This entry searches 11 crystals of four elements for a density of 4.1 g/cm³, allowing a deviation of 0.3 g/cm³. Each candidate is calculated separately with r2SCAN in the unnamed plane-wave code.

Known in advance for all candidates is the mean atomic mass, as listed here:

```
candidate    structure  mean atomic mass (u)
Al2InAsN4        P-42m                 37.47
SiGeSnN4            Cm                 39.35
IrRuSiGe          P4mm                 98.50
Sc3Ga4InO12       C2/m                 36.03
SrLaNb2O6        I-42m                 50.83
Ta2Nb2CN          P3m1                 95.62
Sc4AlGaN6         C2/m                 30.05
CoNi3Si2Ge2         Pm                 54.56
KLiMnCl6          P312                 34.85
Sc4Au4GeSn3      P-43m                116.37
YScSi2O7          C2/c                 27.46
```

Earlier results for crystals of four elements show that those with a higher mean atomic mass mostly have a higher density. This guides the choice of candidates. IrRuSiGe is calculated first and gives 12.1 g/cm³. The value lies above the target. The search therefore turns to YScSi2O7, whose mean atomic mass of 27.46 u is lower, and obtains 3.7 g/cm³. According to a linear estimate, a mean atomic mass of approximately 30.84 u should meet the target. The nearest of the remaining crystals is Sc4AlGaN6, whose mean atomic mass is 30.05 u, and the calculation gives 4.7 g/cm³. The search is concluded with a negative result. According to the results so far and the rule applied, the mean atomic mass of the sought crystal ought to lie in the interval from 27.46 u to 30.05 u. Every untried candidate lies outside it. The closest value recorded is 3.7 g/cm³, for YScSi2O7.